To find out at which pressure the volume per atom of Cr (bcc) equals 11.399 Å³ to within 0.020 Å³, a series of CHGNet 0.3.0 calculations was run in the chgnet package. Only the settings 0, 3, 6 and 9 GPa were available for the runs.

The first run, at 0 GPa, gives 11.674 Å³. Physics gives a clear hint here: pressure lowers the volume per atom. With the value too high, the next setting to try was 6 GPa, and it produced 11.399 Å³. This value is sufficiently close to the target, and so no further runs were needed.